The aim is to find the biaxial strain in the (0001) plane at which GaIn3O6 (R3) reaches a mean nearest-neighbour distance of 2.024 Å, to within 0.001 Å. We use PBEsol calculations, run in VASP 6.6.1. The workflow supports runs at -3, -2, -1 and 0 % and at no other settings.

To begin with, we calculate at −2 % and get 2.032 Å. With the value too high at this point, the physics helps: stretching a crystal usually moves its atoms apart. Following that, the next setting is −3 %, which gave 2.024 Å. This meets the target of 2.024 Å within the tolerance, so no further runs are needed.